This section looks for one among 13 films with (100) faces with an ionisation energy of 5.90 eV, within 0.20 eV. Candidates are calculated one at a time with r2SCAN in the unnamed code. The following table collects known values. It lists the band gap of each candidate, as found in earlier calculations.

| candidate | crystal structure | film | band gap (eV) |
|---|---|---|---|
| Y10S2O13(100) | – | 11 Å, S at the surface | 2.7 |
| Na3VO4(100) | I-42m | 12.5 Å | 3.0 |
| Zn2GeSnAs4(100) | I-4 | 5.7 Å | 0.2 |
| MgZn2Te3(100) | Imm2 | 4.4 Å | 3.1 |
| HgSO4(100) | Pmn2_1 | 6.6 Å | 2.1 |
| BaLi2GeS4(100) | I-42m | 16.7 Å | 2.5 |
| CuSbS2(100) | Pnma | 6.0 Å | 0.3 |
| Na4MgTe2Cl2(100) | I4/mmm | 5.9 Å | 2.7 |
| GeSn4Te5(100) | I4 | 14.7 Å | 0.7 |
| Rb2SiI5Br(100) | I4mm | 15.8 Å | 0.7 |
| ThAgPO(100) | P4/nmm | 7.9 Å | 0.3 |
| AlGaO3(100) | C2/m | 11.9 Å | 4.1 |
| Sr2Ca2Bi2O(100) | Imm2 | 9.6 Å | 0.5 |

Among films with (100) faces, the band gap and the ionisation energy mostly rise together. So a larger band gap points to a higher ionisation energy. This guides the next choice.

First, ThAgPO(100) is calculated. The result is 3.30 eV. This is too low. So the next candidate should have a larger band gap. It is Na4MgTe2Cl2(100), with a band gap of 2.7 eV. It gives 4.93 eV. On a straight line through the last two points, the target lies at a band gap of about 4.1 eV. AlGaO3(100), with 4.1 eV, is nearest among those left. Its result is 7.43 eV. A linear estimate from the last two results places the target near a band gap of 3.2 eV. The closest remaining candidate is MgZn2Te3(100) (3.1 eV). It gives 5.80 eV. That matches the target. No further crystal needs to be checked.